The biaxial strain in the (001) plane required for a prescribed density of states near the Fermi level in Ir2Si2Ge (I4/mmm)

This search targets a density of states near the Fermi level of 0.42 states/eV per atom (within 0.01 states/eV per atom) for Ir2Si2Ge (I4/mmm) by varying the biaxial strain in the (001) plane. All runs use revPBE in SIESTA. The structures used here had been relaxed beforehand with PBEsol, a different method. The settings available to me were 0, +0.75, +1.5 and +2.25 %, and I have no results in between.

I start at +2.25 % and obtain 0.47 states/eV per atom.

I began at an extreme of the setting range and obtained a value above the target. That left settings on one side only, and I continued with +1.5 %, which yielded 0.43 states/eV per atom. This is close enough to 0.42 states/eV per atom to meet the tolerance, and I stopped there.